Thickness of a hydrogen-capped film with (110) faces and the band gap of C (diamond)

This section determines the thickness of a hydrogen-capped film with (110) faces at which the band gap of C (diamond) reaches 2.975 eV, within 0.030 eV. The question is answered by calculations with vdW-DF2 in SIESTA. Prior to these calculations, the structures were relaxed with r2SCAN. Only the settings 3.8, 8.8, 13.8 and 18.9 Å are accessible to calculation.

An initial calculation at 3.8 Å yields 3.517 eV. A result above the target at the outermost setting leaves only one direction open for the search. The calculation proceeds to 8.8 Å, which gives 2.955 eV. The target is thereby reached within the tolerance, and the search closes after two runs.